We want to find the biaxial strain in the (110) plane at which Zr3HfO8 (P-42m) has a maximum zone-centre phonon frequency without LO shift of 721 cm⁻¹, to within 1 cm⁻¹, using PBEsol calculations in the unnamed plane-wave code. Calculations are available only at the following settings: -3, -2, -1 and 0 %.

A first calculation at 0 % yields 703 cm⁻¹. The opening run was placed at the edge of the range of settings. Its result fell short of the target, which leaves only the settings on one side to explore. Moving to -1 % gives 706 cm⁻¹. The last step went the right way but not far enough, so we go on to -3 %, which gives 721 cm⁻¹. The result lies within the tolerance of the target value, so no further runs are needed.